# Tuning the Fermi velocity of ReW2 (Fmmm) by biaxial strain in the (001) plane

The question here is at which biaxial strain in the (001) plane the Fermi velocity of ReW2 (Fmmm) comes within 0.02 ×10⁵ m/s of 6.54 ×10⁵ m/s. I answered it with TPSS calculations in Quantum ESPRESSO. The structures used here were relaxed beforehand with PBEsol. Calculations are possible at -1, 0, +1 and +2 % only, and at no other setting.

My first run was at 0 %, and the result is 6.79 ×10⁵ m/s. The value is too high. With a single run the direction is not yet clear, so I tried +1 % next, which gives 6.64 ×10⁵ m/s.

Taking the last two runs and joining them by a straight line gives about +1.7 % for the target. Running +2 %, the closest available, gives 6.54 ×10⁵ m/s. With this result the search is finished, after three runs in total.